Controlling the Fermi velocity of Au (fcc) with the pressure: a worked exercise

Our target is a Fermi velocity of 13.42 ×10⁵ m/s for Au (fcc), with a tolerance of 0.01 ×10⁵ m/s. The quantity to vary is the pressure. Calculations are done with PBEsol in GPAW 26.7.0. The calculations are limited to the settings 0, 2.5, 5 and 7.5 GPa.

The first run is at 0 GPa. It gives 13.36 ×10⁵ m/s.

A first result below the target at the outermost setting leaves only one direction open. The search therefore turns to 5 GPa and finds 13.48 ×10⁵ m/s.

We draw a straight line through the last two results. It meets the target near 2.5 GPa. We run at 2.5 GPa, the closest setting, and get 13.42 ×10⁵ m/s.

This lies within the tolerance, so we are done.